Selecting a crystal from crystals that contain tin by its mean nearest-neighbour distance

Goal: one of 11 crystals that contain tin with a mean nearest-neighbour distance of 2.363 Å, within 0.030 Å. Candidates are calculated singly with PET-OMat-S in UPET 0.3.1. Below, each candidate is listed with its mean atomic mass, which I already have.

```
candidate    structure  mean atomic mass (u)
GaPt12GeSn2     I4/mmm                 170.0
Si5SnC6           P3m1                  27.6
Mg2HgSn2S5      I4/mmm                  64.7
Sn2TeSe         P4/nmm                 111.0
Al8Sn3C3          C2/m                  43.4
HfSnS4          P2_1/c                  70.9
GeSn3O8           Immm                  46.4
Hf5SnN8          F-43m                  80.2
Si3GeSn4          Pmm2                  79.0
Cu2HgSnS4        I-42m                  71.8
Si4Ge5Sn2C        P3m1                  60.4
```

For crystals that contain tin, earlier results link a higher mean atomic mass to a larger mean nearest-neighbour distance in most cases. I pick candidates with this in mind. I start with Sn2TeSe, which gives 3.020 Å. Above the target. A crystal with a lower mean atomic mass comes next, GeSn3O8 with 46.4 u, giving 1.993 Å. Drawing a straight line through the last two points, I expect the target near a mean atomic mass of 69.7 u. I take HfSnS4, at 70.9 u the nearest one left, and get 2.523 Å. A straight line through the last two results puts the target at a mean atomic mass of about 63.5 u. Of the candidates left, Mg2HgSn2S5 comes nearest, with 64.7 u, and it gives 2.639 Å. With Mg2HgSn2S5 the result went the wrong way, which shows that the mean atomic mass is not the only factor. I carry on. To bring the value down, we try Si4Ge5Sn2C, with a mean atomic mass of 60.4 u, which is lower. It returns 2.344 Å. The result lies within the tolerance, so this crystal is the one sought.